## Finding a match for a given Fermi velocity in crystals of space group Pmmm

Search among 12 crystals of space group Pmmm for a Fermi velocity of 3.616 ×10⁵ m/s, tolerance 0.200 ×10⁵ m/s. Method: PBE in GPAW, one candidate per run. Volume per atom for each candidate, known from earlier calculations:

```
candidate  volume per atom (Å³)
FeCoPt2                    13.8
Fe2CoCu                    11.7
NbCoRuMo                   14.4
TiAlCoCu                   13.2
CoNiPt2                    13.5
CoCuPt2                    13.7
MnCoPd2                    14.1
HfRu2W                     16.1
Ta2AuPd                    17.0
TaW2Mo                     16.5
Co2NiPd                    12.2
AlInBi2                    28.4
```

In earlier results for crystals of space group Pmmm, volume per atom and Fermi velocity mostly rise together. A larger volume per atom points to a higher Fermi velocity. The next candidate is picked on that basis. We start with TaW2Mo. Result: 7.400 ×10⁵ m/s. The result is above target. We move to a smaller volume per atom and pick Fe2CoCu (11.7 Å³). Result: 2.962 ×10⁵ m/s. The last two results, on a straight line, point to a volume per atom of about 12.4 Å³. Co2NiPd (12.2 Å³) is nearest and gives 2.665 ×10⁵ m/s. For Co2NiPd the result moved away from the target. The volume per atom is a rough guide only. We continue. With the value too low, MnCoPd2 follows, with a larger volume per atom of 14.1 Å³. It yields 3.089 ×10⁵ m/s. A straight line through the last two results puts the target at a volume per atom of about 16.5 Å³. Of those left, HfRu2W comes nearest (16.1 Å³). It gives 3.625 ×10⁵ m/s. This crystal fits the target 3.616 ×10⁵ m/s. The search ends here, after five runs.